The aim is to find the biaxial strain in its plane at which the band gap of MoTe2 (single layer) reaches 1.423 eV, within 0.020 eV. Calculations with HSE06 in VASP are used to answer this. The crystal structures were relaxed beforehand with LDA. Calculations are available only at 0, +1, +2 and +4 %, so the question can be answered only for these settings.

At 0 %, the initial calculation yields 1.769 eV.

Because the opening run at the extreme end of the range already produced a value above the target, the search could move in one direction only. At +1 % the result was 1.702 eV.

A straight line through the last two runs reaches the target at about +5.2 %. The nearest available setting is +4 %, which gives 1.417 eV.

Since the target of 1.423 eV is met within the tolerance, the search stops here.